### Locating a prescribed density within crystals of space group P-4m2

This section searches 13 crystals of space group P-4m2 for a density of 4.62 g/cm³, with a tolerance of 0.30 g/cm³. The calculations use PBEsol in Quantum ESPRESSO 7.5 and proceed candidate by candidate.

The following table gives the known mean atomic mass of each candidate.

| candidate | mean atomic mass (u) |
|---|---|
| YAlN2 | 36.0 |
| La2MnCoSi2 | 74.6 |
| B2AsP | 31.9 |
| Si7C | 26.1 |
| Al2AsP | 40.0 |
| FeCo3Ni3Pd | 64.4 |
| Ga2AsP | 61.3 |
| ZrSiO4 | 30.6 |
| NaYCdN2 | 50.5 |
| ZrHfNi2Sn2 | 104.1 |
| MgCdSe2 | 73.7 |
| Zn2Co2Ru2SiGe | 68.9 |
| Li2TaSe2 | 70.6 |

Earlier work on crystals of space group P-4m2 shows a common tendency. Those with the higher mean atomic mass mostly also have the higher density. The next candidate is chosen with this in mind.

A first calculation for Zn2Co2Ru2SiGe gives a density of 9.54 g/cm³. The result exceeds the target. We therefore turn to Si7C, whose mean atomic mass of 26.1 u is lower. Its value is 2.52 g/cm³. A straight line through the last two results puts the target at a mean atomic mass of about 38.9 u. Among the remaining candidates, Al2AsP comes nearest with 40.0 u, and it gives 3.07 g/cm³. Too low a result points to a crystal with a higher mean atomic mass. The choice is NaYCdN2, with 50.5 u. It yields 4.26 g/cm³. The straight line through the previous two results points to a mean atomic mass of about 53.7 u. The nearest candidate left is Ga2AsP, whose mean atomic mass is 61.3 u. The result is 4.77 g/cm³. This meets the target of 4.62 g/cm³ within the tolerance. The crystal sought has been found after five runs.